Tuning the density of Nb2WCN2 (P3m1) through the strain along [0001] under uniaxial stress

At which strain along [0001] under uniaxial stress does the density of Nb2WCN2 (P3m1) come to 10.353 g/cm³, within 0.010 g/cm³? Calculations with PBE in VASP answer this. The data set covers -1.6, -0.8, 0, +0.8 and +1.6 % and no intermediate settings.

A first calculation at 0 % yields 10.457 g/cm³. The value so far is too high. Since stretching a crystal usually lowers its density, the next run uses +1.6 %, which gives 10.350 g/cm³.

This is within the tolerance, so the search ends here. Between the runs, an interpolation places exactly 10.353 g/cm³ at about +1.555 %.